This search goes through 12 films with (11-20) faces that contain arsenic to find one whose electron affinity is 4.85 eV, within 0.05 eV. Candidates are run one at a time with r2SCAN in VASP 6.6.1. For each candidate, the band gap is already available from earlier calculations. The values are as follows.

| candidate | crystal structure | film | band gap (eV) |
|---|---|---|---|
| AlGaAsN(11-20) | R3m | 3.6 Å | 2.5 |
| Al4GaSb2As3(11-20) | R3m | 8.3 Å | 1.2 |
| In3AsP2(11-20) | P3m1 | 4.3 Å | 2.0 |
| B3AsP2(11-20) | P3m1 | 8.1 Å | 0.8 |
| Ga4BSb2As3(11-20) | R3m | 6.0 Å | 0.2 |
| In2AsP(11-20) | R3m | 8.5 Å | 1.4 |
| Al2In3As3P2(11-20) | R3m | 6.2 Å | 0.9 |
| CaAgAs(11-20) | P6_3/mmc | 6.6 Å | 0.3 |
| AlGa2AsP2(11-20) | P3m1 | 7.9 Å | 1.5 |
| AlIn2SbAs2(11-20) | P3m1 | 4.3 Å | 1.8 |
| Ga2InSbAs2(11-20) | P3m1 | 6.4 Å | 0.6 |
| GaAs(11-20) | wurtzite | 10.2 Å | 1.6 |

The search is guided by a trend seen in earlier results for films with (11-20) faces that contain arsenic. Those with a larger band gap mostly have a smaller electron affinity.

Our first calculation, for AlIn2SbAs2(11-20), gives an electron affinity of 3.59 eV. The result is below the target. We move to a crystal with a smaller band gap, Ga4BSb2As3(11-20) at 0.2 eV, and obtain 4.84 eV. That settles it after two runs: this crystal is the one we were looking for.